It was to be determined at which share of Zn replaced by Mg the volume per atom of BaZnBO3F (P-6) comes to 14.023 Å³ within 0.010 Å³. Calculations were performed with GPAW at the PBE level. For this search, computations are limited to the settings 0, 33.3, 66.7 and 100 %.

Initially, 0 % was used, and 14.077 Å³ was obtained.

A value above the target was obtained in the first run, which used a setting at one end of the range. The search is therefore continued on the one remaining side, with 33.3 %. The result is 14.024 Å³.

The target of 14.023 Å³ is thus met within the tolerance, and the search is ended after two runs.